Using PBE in VASP 6.6.1, we searched for the biaxial strain in the (110) plane giving a volume per atom of 29.61 Å³ for AlSb (zinc blende), to within 0.10 Å³. Only the settings -3, -1.5, 0, +1.5 and +3 % were accessible to the calculations.

A first run at 0 % gave 30.26 Å³. -1.5 % came next and gave 29.64 Å³. It was chosen because the value had been too high and stretching a crystal usually gives it more volume. This was within the tolerance, and the search ended after two runs.